## Adjusting strain along [111] under uniaxial stress to reach a chosen uniaxial stress in Si3SnC4 (P-43m)

Goal for Si3SnC4 (P-43m): find the strain along [111] under uniaxial stress that gives a uniaxial stress of -4.082 GPa, to within 0.700 GPa. Runs are done in VASP at the LDA level. The available settings are -1.6, -0.8, +0.8 and +1.6 %, and no others can be run.

Starting at +1.6 %, the calculation gives 6.945 GPa. Current value too high. As more stretching needs more tensile stress, +0.8 % is the setting to try now. It gives 3.518 GPa. Straight-line estimate: -0.97 %. The run at -0.8 %, nearest to it, yields -3.597 GPa. With -3.597 GPa at -0.8 %, the search ends.

All runs described above are listed below in the order they were made.

```
strain (%),uniaxial stress (GPa)
1.6,6.945
0.8,3.518
-0.8,-3.597
```